This memo records a search for the biaxial strain in the (001) plane at which BaSrTi2O6 (Fm-3m) has a volume per atom of 12.04 Å³, within 0.04 Å³, using PBEsol in Quantum ESPRESSO 7.5. Runs are available only at the following settings: -2.4, -1.2, 0, +1.2 and +2.4 %.

Starting at 0 %, the calculation gives 12.21 Å³. Status: too high. Because stretching a crystal usually gives it more volume, the search moves to -1.2 %, which yields 12.02 Å³. This satisfies the tolerance, so no further runs are needed. Total: two runs.